Consider 15 crystals of space group Cm that contain phosphorus. Using PET-OMAD-S in UPET 0.3.1, we calculate the volume per atom candidate by candidate until one reaches 23.445 Å³ within 0.600 Å³.

Each candidate is listed below together with its mean atomic mass, which is known beforehand.

| candidate | mean atomic mass (u) |
|---|---|
| Ga2SbP | 73.0 |
| AlGaAsP | 50.7 |
| Ga7InAs3P5 | 61.4 |
| Ga3InBiSb2P | 100.9 |
| AlGa3As3P | 61.5 |
| Al2Ga2InAs4P | 63.9 |
| AlGa7As6P2 | 64.2 |
| Al3Sb2P | 59.2 |
| B4As3P | 37.4 |
| Ga3In3Sb2AsP3 | 80.4 |
| Mg2Be4P3N | 19.2 |
| HfGeSn2P4 | 76.6 |
| AlGa3Bi3P | 111.8 |
| KPH2SeO3 | 24.9 |
| Al3Ga2Sb2As2P | 64.5 |

To guide the choice, we use what earlier results for crystals of space group Cm that contain phosphorus show, namely that a higher mean atomic mass usually comes with a larger volume per atom. Beginning with Ga3In3Sb2AsP3, we find 25.788 Å³. The value lies above the target, so the next candidate should have a lower mean atomic mass. We take Ga2SbP, with 73.0 u, and obtain 23.998 Å³. This is the crystal we were looking for, and it took two runs to find it.